Search among crystals that contain hafnium for a target heat capacity at 300 K

Calculations with PBEsol in VASP are run on 10 crystals that contain hafnium, one after the other, until one has a heat capacity at 300 K of 20.49 J/(K·mol of atoms) within 0.30 J/(K·mol of atoms). The mean atomic mass of each candidate is already known. It is listed below.

| candidate | structure | mean atomic mass (u) |
|---|---|---|
| HfAl3 | I4/mmm | 64.86 |
| Hf2Cd | I4/mmm | 156.46 |
| HfSiC2 | P3m1 | 57.65 |
| HfNi | Cmcm | 118.59 |
| HfPd2 | I4/mmm | 130.44 |
| HfNbC | R3m | 94.47 |
| Hf4C3N | Pm-3m | 95.50 |
| HfTiC2 | P4/mmm | 62.59 |
| ZrHfN2 | R-3m | 74.43 |
| Y2HfB6 | R-3m | 46.80 |

Earlier data on crystals that contain hafnium show a trend. A higher mean atomic mass mostly comes with a higher heat capacity at 300 K. The first candidate is ZrHfN2. Its heat capacity at 300 K comes out at 20.04 J/(K·mol of atoms). Too low. Next is HfNbC, whose mean atomic mass is higher at 94.47 u. The result is 20.58 J/(K·mol of atoms). This crystal matches the target. No further candidates are needed.